Screening films that contain gadolinium for ionisation energy

Calculations with PBEsol in VASP determine the ionisation energy of 11 films that contain gadolinium, one at a time, until one comes to 3.087 eV, within 0.200 eV.

Earlier calculations give the mean nearest-neighbour distance for every candidate, as listed below.

\begin{tabular}{lrrr}
\hline
candidate & crystal structure & film & mean nearest-neighbour distance (Å) \\
\hline
Gd2O3(0001) & R-3c & 5.0 Å & 2.13 \\
Gd2SeO2(101) & I4/mmm & 7.3 Å & 2.32 \\
KGdO2(11-20) & R-3m & 7.0 Å & 2.29 \\
GdY2N3(11-20) & P-3m1 & 3.4 Å & 2.15 \\
RbGdS2(11-20) & R-3m & 4.1 Å & 2.77 \\
GdCl3(0001) & P6\_3/m & 8.1 Å & 2.69 \\
RbGdSe2(11-20) & R-3m & 6.3 Å & 2.93 \\
Gd2SO2(0001) & – & 12 Å, S at the surface & 2.44 \\
KGdS2(11-20) & R-3m & 6.1 Å & 2.77 \\
NaGdSeS(11-20) & R3m & 6.1 Å & 2.73 \\
LaGdO3(11-20) & P3m1 & 7.6 Å & 2.23 \\
\hline
\end{tabular}

Among films that contain gadolinium, a larger mean nearest-neighbour distance has mostly gone with a higher ionisation energy in earlier results. The search uses this to pick the next candidate.

Gd2SeO2(101) comes first and gives an ionisation energy of 4.338 eV. The target lies below this value, so Gd2O3(0001), at a smaller mean nearest-neighbour distance of 2.13 Å, is calculated next: 3.158 eV. The search ends with this crystal, which meets the target of 3.087 eV after two runs.